A crystal with a target minimum direct gap from a set of crystals of two elements

Among 9 crystals of two elements, we search for one with a minimum direct gap of 6.70 eV, within 0.20 eV. Candidates are calculated one at a time with PBEsol+D3 in SIESTA 5.4.2. The mean atomic mass of each candidate is already known:

```
candidate	mean atomic mass (u)
InTe (P6_3/mmc)	121.21
Li2S (P6_3/mmc)	15.31
AlAs (wurtzite)	50.95
RbCl (CsCl type)	60.46
Bi2Te3 (R-3m)	160.15
MgI2 (P6_3mc)	92.70
SiO2 (P6_3/mmc)	20.03
NaBr (rock salt)	51.45
SiO2 (I4_1/amd)	20.03
```

Among crystals of two elements, a higher mean atomic mass has mostly gone with a smaller minimum direct gap in earlier results. The search uses this as a guide.

The minimum direct gap of RbCl, the first candidate, comes out as 5.24 eV.

Too low, so we move to a lower mean atomic mass: SiO2 (I4_1/amd), with 20.03 u, gives 6.70 eV.

The search ends with SiO2 (I4_1/amd), whose value of 6.70 eV meets the target, after two runs.